## Films that contain gallium: a search by surface energy

In this exercise I search 13 films that contain gallium for a surface energy of 1.63 J/m², within 0.05 J/m², calculating one candidate at a time with PBEsol in VASP 6.6.1. The table below lists the mean nearest-neighbour distance of each candidate, taken from earlier calculations.

| candidate | crystal structure | film | mean nearest-neighbour distance (Å) |
|---|---|---|---|
| AlGaNi2(110) | Heusler | 8.1 Å | 2.432 |
| Ga5SbP4(100) | I-4m2 | 3.9 Å | 2.312 |
| Ga3InSbAs3(010) | Cm | 6.3 Å | 2.498 |
| Ga5InN6(10-10) | P31m | 9.7 Å | 1.913 |
| Ga2InSb2P(100) | I-4m2 | 4.3 Å | 2.493 |
| Ga2SbP(11-20) | P3m1 | 6.1 Å | 2.409 |
| GaIn2(010) | Fmmm | 11.9 Å | 2.992 |
| AlGa2SbAs2(010) | Imm2 | 4.1 Å | 2.437 |
| Ga5Sb2As2P(11-20) | R3m | 4.1 Å | 2.414 |
| AlGa4N5(100) | I-4 | 14.1 Å | 1.892 |
| GaSb(10-10) | wurtzite | 3.7 Å | 2.618 |
| GaP(0001) | R-3m | 19.1 Å | 2.303 |
| Ga2InB2P5(100) | I-4m2 | 5.4 Å | 2.146 |

To pick candidates, I rely on what earlier results show for films that contain gallium: those with a larger mean nearest-neighbour distance mostly have a lower surface energy.

I begin the search with GaIn2(010) and obtain 0.47 J/m². Since the value is too low, I move to Ga3InSbAs3(010), whose mean nearest-neighbour distance is smaller at 2.498 Å. The result is 0.60 J/m². This is too low, so I take a crystal with a smaller mean nearest-neighbour distance next: GaP(0001), whose mean nearest-neighbour distance is 2.303 Å. It gives 1.62 J/m². This is the crystal I was looking for, so the search ends after three runs.